Target lattice parameter a for Fe4Co3Rh (P4/mmm): search over pressure

At which pressure does the lattice parameter a of Fe4Co3Rh (P4/mmm) reach 4.0622 Å, within 0.0030 Å? We answer this with MACE-MPA-0 calculations in MACE. Calculations can be done at 0, 3, 6 and 9 GPa only, which sets the resolution of the answer.

A first run at 0 GPa yields 4.0991 Å. The current result is too high, and pressure usually shortens the lattice parameters. The search accordingly continues with 3 GPa and obtains 4.0798 Å. From the last two runs, a linear estimate gives 5.7 GPa. At 6 GPa, the closest available setting, the result is 4.0613 Å. This is within the tolerance, so the search stops here.

Every run described above appears in the following table, in order of execution.

\begin{tabular}{lr}
\hline
pressure (GPa) & a (Å) \\
\hline
0 & 4.0991 \\
3 & 4.0798 \\
6 & 4.0613 \\
\hline
\end{tabular}